To find a crystal among 10 crystals of space group C2/m with a minimum direct gap of 1.698 eV to within 0.100 eV, sequential r2SCAN calculations were carried out in VASP 6.6.1.

For each candidate, the formation energy had been obtained in earlier calculations. These values are shown below.

| candidate | formation energy (eV/atom) |
|---|---|
| Ge3Te2Se | −0.03 |
| Y3ScGa2N6 | −1.32 |
| SnPb3S4 | −0.60 |
| AlGaCu2O4 | −1.93 |
| Mg4ZrHfO8 | −3.32 |
| CaC2 | −0.22 |
| Tl6Br5Cl | −1.08 |
| Ge6Te3Se2S | −0.05 |
| Bi4PIO4 | −0.91 |
| NaSbS2 | −0.79 |

Earlier results for crystals of space group C2/m showed that those with a higher formation energy mostly had a smaller minimum direct gap. This trend guided the choice of candidates.

For NaSbS2, calculated first, the minimum direct gap came out as 0.556 eV.

Since the value fell short of the target, the next candidate was chosen with a lower formation energy. The calculation for Y3ScGa2N6 (−1.32 eV/atom) yielded 1.725 eV.

This crystal was accordingly the one sought, and no further candidates were examined after two runs.